Sought: a crystal among 13 crystals of space group I4/mmm whose elastic constant C11 is 248.6 GPa, within 10.0 GPa. The elastic constant C11 is obtained with SevenNet-0 in SevenNet 0.13.0, for one candidate at a time. Earlier calculations provide the volume per atom of every candidate. The values are shown below.

| candidate | volume per atom (Å³) |
|---|---|
| Hf2Nb2C3 | 13.50 |
| Al2Mo | 15.43 |
| Hf2TiP2O | 16.05 |
| Ba2Hf2SO5 | 16.44 |
| Ag5Au4 | 18.07 |
| Mn2CuO3 | 10.65 |
| LiAgO | 13.90 |
| Ni2PdPt | 13.35 |
| InCo2Ni | 13.25 |
| Hf4CN2 | 13.69 |
| CsRb3H2Br2 | 41.59 |
| Ba3Zr2O7 | 16.66 |
| Ba3Sc2O5F2 | 16.56 |

A trend known from earlier results for crystals of space group I4/mmm was used: a larger volume per atom mostly goes with a lower elastic constant C11.

InCo2Ni is calculated first. An elastic constant C11 of 169.3 GPa is obtained. Since the value is too low, a candidate with a smaller volume per atom is chosen. Mn2CuO3 (10.65 Å³) gives 242.8 GPa. The target 248.6 GPa is thereby met, so this crystal was taken as the one looked for.